## The minimum direct gap of Rb2TaNbO6 (Pmm2) as a function of pressure

At which pressure does the minimum direct gap of Rb2TaNbO6 (Pmm2) reach 2.02 eV, within 0.02 eV? I answer this question with calculations using PBE in VASP 6.6.1. The crystal structures used here had previously been relaxed with r2SCAN. Calculations are available only at the following settings: 0, 5, 10 and 20 GPa.

A first calculation at 0 GPa yields 2.51 eV. I began at one end of the range of settings, and the result there was too high. All remaining candidates lie on the opposite side, so the second run uses 10 GPa. It gives 2.02 eV. This lies within the tolerance of the target, so I end the search here, after two runs.